Here it is shown how one of 13 crystals of space group I-4m2 can be found with a formation energy within 0.09 eV/atom of −0.92 eV/atom. Each calculation is made with r2SCAN in VASP 6.6.1 and covers a single candidate.

Before the search is started, the known values of mean nearest-neighbour distance for the candidates are listed, taken from earlier calculations.

| candidate | mean nearest-neighbour distance (Å) |
|---|---|
| GeSb2Te2Se2 | 2.883 |
| Bi2AsSeCl | 3.001 |
| NbWO4 | 1.993 |
| B3PN2 | 1.676 |
| LiLaNb2O7 | 2.011 |
| ZnCd4Se5 | 2.602 |
| B7Sb2N5 | 1.725 |
| GaIn2Bi2P | 2.682 |
| Hg3Te2Se | 2.775 |
| Zn2BeSeS2 | 2.266 |
| Ga2GeTe4 | 2.789 |
| RbZn2AsSe | 2.574 |
| Zn5Te4Se | 2.597 |

In earlier results for crystals of space group I-4m2, crystals with a larger mean nearest-neighbour distance mostly showed a higher formation energy. Candidates are therefore picked with this trend in mind.

The first candidate is Zn5Te4Se, for which a formation energy of −0.61 eV/atom is obtained. This result is too high, so a crystal with a smaller mean nearest-neighbour distance is chosen next: RbZn2AsSe, whose mean nearest-neighbour distance is 2.574 Å. It gives −0.55 eV/atom. The rule of thumb does not hold for RbZn2AsSe: its result has moved away from the target. Other factors besides mean nearest-neighbour distance must play a part, and the search is continued. A smaller mean nearest-neighbour distance should bring the value down, so Zn2BeSeS2 is chosen, with 2.266 Å. Its result is −0.97 eV/atom. The crystal that was sought has thus been found.